Among crystals that contain phosphorus: a crystal with a specified density of states near the Fermi level

One candidate at a time, the density of states near the Fermi level of 10 crystals that contain phosphorus is calculated with AM05 in SIESTA 5.4.2 until one comes to 0.547 states/eV per atom within 0.030 states/eV per atom. All structures were relaxed with PBEsol before these calculations. The table gives the known mean atomic mass for every candidate.

| candidate | structure | mean atomic mass (u) |
|---|---|---|
| AlInSbP | R3m | 74 |
| In3Sb2P | P3m1 | 103 |
| Fe2PI | R-3m | 67 |
| Mn2AsP | Pmc2_1 | 54 |
| WP2 | C2/m | 82 |
| YRu2P2 | I4/mmm | 71 |
| Ta2AsP | P-6m2 | 117 |
| Cu2PI | R-3m | 71 |
| AlInBiP | R3m | 95 |
| Mn2PI | R-3m | 67 |

Earlier results for crystals that contain phosphorus show that those with a higher mean atomic mass mostly have a lower density of states near the Fermi level, which guides the choice.

The search starts with YRu2P2, which gives 0.364 states/eV per atom.

The result falls short, so a lower mean atomic mass is tried: Mn2AsP, at 54 u, gives 0.531 states/eV per atom.

Mn2AsP meets the target with 0.531 states/eV per atom, after two runs.